At which biaxial strain in the (001) plane does the density of Y2ScInN4 (P2/m) reach 6.238 g/cm³, within 0.010 g/cm³? We answer this with PBEsol calculations in VASP. Only the settings -2.4, -1.6, -0.8 and 0 % can be computed, and the search is restricted to them.

Starting from -0.8 %, the calculation returns 6.315 g/cm³. Setting 0 % is tried next and gives 6.241 g/cm³. The choice follows from the last result being too high, since stretching a crystal usually lowers its density. That meets the target of 6.238 g/cm³ within the tolerance. The search ends after two runs.